Which of 10 crystals of space group Cmmm that contain niobium has a density of states near the Fermi level of 1.4 states/eV per atom, within 0.1 states/eV per atom? The density of states near the Fermi level is calculated with WC in FLEUR, one candidate at a time. Before these calculations, all structures had been relaxed with PBEsol.

For each candidate, the mean atomic mass is known in advance:

```
candidate  mean atomic mass (u)
NbWSe4                       99
NbVO4                        35
NbW                         138
TiNb                         70
NbAg                        100
TiNbGe2                      72
NbAl6W                       55
TiNbSi2                      49
Nb2WMo                      116
TaNb                        137
```

For crystals of space group Cmmm that contain niobium, earlier results link the mean atomic mass to the density of states near the Fermi level: where the mean atomic mass is higher, the density of states near the Fermi level is mostly higher. The choice of candidates follows this. NbWSe4 comes first and gives a density of states near the Fermi level of 0.7 states/eV per atom. The target lies above this value, so TaNb, at a higher mean atomic mass of 137 u, is calculated next: 1.4 states/eV per atom. This is the crystal sought. The search took two runs.